Calculations with rigid-ion Morse, carried out in LAMMPS, are used to find the biaxial strain in the (001) plane that brings the strain normal to the plane of Al2O3 (Pna2_1) to -1.21 %, within 0.20 %. Calculations are available only at the following settings: -2, -1, +1 and +2 %.

At -1 %, the starting point, the result is 0.81 %.

It is known that a crystal that is stretched in a plane usually gets thinner across it. With the current value too high, the next run uses +2 % and yields -1.54 %.

The target now lies between the results at -1 % and +2 %, so the next run is at +1 %, between them. It gives -0.76 %.

The search ends without a match. The target of -1.21 % falls between the results for +1 % and +2 %, two neighbouring settings, and neither is within the tolerance. +2 % is closer, with -1.54 %, and a straight line between the results meets the target at about +1.6 %.